Calculations with PBEsol, performed in Quantum ESPRESSO, are used to determine the biaxial strain in the (001) plane at which Mg5Cd2O7 (C2/m) attains a band gap of 1.619 eV, within 0.008 eV. Results may be obtained at -3, -2, -1 and 0 %, but not at intermediate or other settings.

The search begins at 0 %, where the result is 1.558 eV. The value from the first run was too low, and that run already used an extreme setting. So the search can only go one way. -1 % comes next and gives 1.614 eV. The result 1.614 eV at -1 % meets the target, and the search ends after two runs.